At which strain along [001] under uniaxial stress does the mean nearest-neighbour distance of In2SbAs (P-4m2) reach 2.7590 Å, within 0.0006 Å? Calculations with PBE in Quantum ESPRESSO 7.5 answer this. The available settings are -1.5, 0, +1.5 and +3 %, and no other values can be run.

At +1.5 %, the first calculation gives 2.7649 Å. The value so far is too high. Since stretching a crystal usually moves its atoms apart, the next setting to try is 0 %, which gives 2.7605 Å. Since the last step helped but fell short, the next run goes further, to -1.5 %, and gives 2.7573 Å. Since -1.5 % and 0 % are neighbouring settings whose results enclose the target of 2.7590 Å, and neither result falls within the tolerance, no available setting meets the target. We report 0 %, which comes closest with 2.7605 Å. A straight line between the two results puts the target at about -0.7 %.